Calculations with WC in SIESTA were used to find the pressure at which KSbF6 (P4_2/mcm) has a lattice parameter a of 5.0924 Å, within 0.0200 Å. Calculations are restricted to the settings 0, 2.5, 5 and 10 GPa, and no others can be run.

The search was started at 0 GPa, where 5.3201 Å was obtained.

The run so far gave a value that is too high, and pressure usually shortens the lattice parameters. This points towards 5 GPa, which was run next and gave 5.1032 Å.

The target of 5.0924 Å is met within the tolerance, so no further runs were needed.